Sought: a crystal among 11 crystals that contain aluminium whose mean nearest-neighbour distance is 1.896 Å, within 0.030 Å. The mean nearest-neighbour distance is obtained with WC in Quantum ESPRESSO, for one candidate at a time.

The candidates are listed below together with their known mean atomic mass.

```json
[
  {"candidate": "YAlO3 (cubic perovskite)", "mean atomic mass (u)": 33},
  {"candidate": "AlGaAsP (Pmm2)", "mean atomic mass (u)": 51},
  {"candidate": "AlPd3 (Cu3Au type)", "mean atomic mass (u)": 87},
  {"candidate": "AlInAs2 (P-4m2)", "mean atomic mass (u)": 73},
  {"candidate": "ScAlO3 (R-3c)", "mean atomic mass (u)": 24},
  {"candidate": "InAlSb2 (P3m1)", "mean atomic mass (u)": 96},
  {"candidate": "NaAlSi (P4/nmm)", "mean atomic mass (u)": 26},
  {"candidate": "AlCuO2 (P6_3/mmc)", "mean atomic mass (u)": 31},
  {"candidate": "Al3Co4Ge (Pmmm)", "mean atomic mass (u)": 49},
  {"candidate": "LaScAl2O6 (R32)", "mean atomic mass (u)": 33},
  {"candidate": "Al2CuAg (Heusler)", "mean atomic mass (u)": 56}
]
```

Earlier results for crystals that contain aluminium show that those with a higher mean atomic mass mostly have a larger mean nearest-neighbour distance. This was used to guide the choice of candidates.

For the first candidate, InAlSb2, a value of 2.708 Å is found.

With the result too high, YAlO3 is taken next, as its mean atomic mass of 33 u is lower. It gives 1.994 Å.

A straight line through the last two results puts the target at a mean atomic mass of about 24 u. Of the remaining candidates, ScAlO3 comes closest with 24 u, and it gives 1.915 Å.

The target of 1.896 Å is matched within the tolerance by this crystal, and the search was closed after three runs.